SiO2 (rutile): finding the strain along [110] under uniaxial stress that gives the wanted minimum direct gap

At which strain along [110] under uniaxial stress does the minimum direct gap of SiO2 (rutile) reach 8.33 eV, within 0.02 eV? I answered this with G0W0@PBE calculations in VASP. All structures come from an earlier relaxation with PBEsol. Runs are possible at -2, -1, 0, +1 and +2 % and at no other settings.

Starting at 0 %, I get 8.24 eV.

Too low so far. With only one point the direction is unclear, so the second run is at -1 %, giving 8.34 eV.

That is within the tolerance, so the search ends here.